### Screening of crystals that contain magnesium for a given effective electron mass

We sought the crystal among 11 crystals that contain magnesium whose effective electron mass is 0.375 mₑ, within 0.020 mₑ. The effective electron mass was calculated for one candidate at a time with LDA in CP2K 2026.2. Previous calculations give the minimum direct gap of all candidates. They are summarised in the table that follows.

| candidate | structure | minimum direct gap (eV) |
|---|---|---|
| Mg3ZnSe4 | Cm | 1.9 |
| Mg5ZnSe6 | C2/m | 1.1 |
| MgAg2C2O6 | R-3 | 1.5 |
| MgHgS2 | P3m1 | 0.6 |
| Mg3ZnS4 | R-3m | 1.8 |
| MgCdCl4 | P2/c | 3.7 |
| MgS | wurtzite | 3.1 |
| KMgF3 | cubic perovskite | 7.6 |
| MgTiO3 | C2/m | 3.9 |
| CsKMgTe2 | P-4m2 | 1.4 |
| Mg6Te5Se | P3m1 | 1.8 |

For crystals that contain magnesium, earlier results indicate that the effective electron mass is mostly larger where the minimum direct gap is larger. The choice of candidates follows this trend.

The first calculation, for Mg3ZnS4, gave 0.301 mₑ. The value was too low. The next candidate, MgS, has a larger minimum direct gap of 3.1 eV, and it gave 0.239 mₑ. The result for MgS moved away from the target, against the rule of thumb. So the minimum direct gap is not all that counts. To raise the result, the next candidate needed a larger minimum direct gap. MgCdCl4, with 3.7 eV, gave 0.377 mₑ. It is therefore the crystal that was looked for. The search required three runs.